Using ABINIT with LDA, a series of runs for InP (zinc blende) was made to locate the share of In replaced by Ga that gives an effective electron mass of 0.137 mₑ to within 0.010 mₑ. Runs are restricted to 0, 25, 50, 75 and 100 %.

At 25 %, the initial value is 0.065 mₑ. To see which way to move from a value that is too low, the setting is changed to 75 %, where the result is 0.134 mₑ. The result meets the target of 0.137 mₑ within the tolerance, which ends the search.